You want to know which of 8 crystals that contain niobium comes to a minimum direct gap of 1.740 eV, give or take 0.100 eV. I work through them one at a time with r2SCAN in GPAW 26.7.0.

The formation energy of each candidate is known from earlier calculations and appears in the table below.

```
candidate         structure  formation energy (eV/atom)
NaNbO3     cubic perovskite                      -2.732
NbAlPb2O6            P4/mmm                      -2.340
NaNbO3               P4/mbm                      -2.748
YNbO4                  P2/c                      -3.497
TaNbAg2O6                C2                      -2.110
YScTaNbO8                P2                      -3.462
NbFeSb         half-Heusler                      -0.267
NbVIr2O8               Cmm2                      -1.880
```

For crystals that contain niobium, earlier results show the minimum direct gap mostly falling as the formation energy rises. I use this to pick the next candidate.

First comes NaNbO3 (P4/mbm). Its minimum direct gap is 2.440 eV.

That is too high, so I take a crystal with a higher formation energy next: TaNbAg2O6, whose formation energy is -2.110 eV/atom. It gives 1.957 eV.

The linear estimate from the last two results points to a formation energy of about -1.823 eV/atom. NbVIr2O8 is nearest among those left, with -1.880 eV/atom, and comes out at 0.527 eV.

After three runs, the search ends without a match. The results so far and the rule behind the search point to a crystal with a formation energy between -2.110 eV/atom and -1.880 eV/atom, but none of the untried candidates lies in that range. The closest value comes from TaNbAg2O6, at 1.957 eV.